# On the strain along [100] under uniaxial stress required for a given uniaxial stress in ZrHfAs2P2 (Pm)

At which strain along [100] under uniaxial stress does the uniaxial stress of ZrHfAs2P2 (Pm) reach 1.976 GPa, within 0.400 GPa? This was determined by PET-MAD-S 1.6 calculations in UPET. Only the following settings can be computed: -2.4, -1.2, +1.2 and +2.4 %.

A first calculation at −2.4 % gives a value of −4.263 GPa. So far the value is too low. It is known that more stretching needs more tensile stress. The search therefore continues with +1.2 %, and the result is 1.902 GPa. The value 1.902 GPa obtained at +1.2 % satisfies the target, so no further runs are required.